Which of the 12 crystals that contain tellurium has a density of 7.180 g/cm³, within 0.100 g/cm³, is found by calculating candidates in turn with PET-MAD-S 1.6 in UPET.

The candidates, with their known mean atomic mass:

| candidate | structure | mean atomic mass (u) |
|---|---|---|
| ZnSn3Te4 | Pm-3m | 116.49 |
| Mg2Cd4Te5Se | Pmm2 | 101.27 |
| Cu2AuAsTe4 | P-42m | 113.67 |
| GaCuTeS | Cc | 73.23 |
| GeSnSb2Te5 | Cm | 119.21 |
| SnPb4Te2SeS2 | Imm2 | 134.58 |
| Sn4TeSe2S5 | Cm | 76.72 |
| Cd3Hg3Te4Se2 | P3m1 | 133.95 |
| Li5GaTeN2 | P4/mmm | 28.89 |
| Ga2TeS | Fmmm | 74.78 |
| HgPbTe2 | P4/mmm | 165.75 |
| Sn2Pb2Te3Se | C2/m | 139.20 |

In earlier results for crystals that contain tellurium, the mean atomic mass and the density mostly rise together: a higher mean atomic mass, a higher density. This trend guides the search among the candidates. For Cu2AuAsTe4, the first candidate, the calculated density is 6.695 g/cm³. Too low. Next is a crystal with a higher mean atomic mass, namely GeSnSb2Te5 (119.21 u), which gives 6.002 g/cm³. For GeSnSb2Te5, the value moved away from the target. This shows that the mean atomic mass is not the only factor. We continue. To raise the result, Sn2Pb2Te3Se is taken next, with a higher mean atomic mass of 139.20 u. It gives 7.111 g/cm³. This crystal meets the target 7.180 g/cm³ within the tolerance, so it is the one sought. The search ends after three runs.